Which biaxial strain in the (0001) plane brings the mean nearest-neighbour distance of Si8GeSn (R3m) to 2.4341 Å? We accept anything within 0.0006 Å. To find out, we run GFN1-xTB in tblite 0.8.0. The catch is that runs exist for -0.75, 0, +0.75 and +1.5 % and for nothing in between.

First try: 0 %. That gives 2.4293 Å. The value came out too low. What we know is that stretching a crystal usually moves its atoms apart. So +0.75 % is the sensible next step. It gives 2.4340 Å. This is close enough to 2.4341 Å. We are done, after two runs.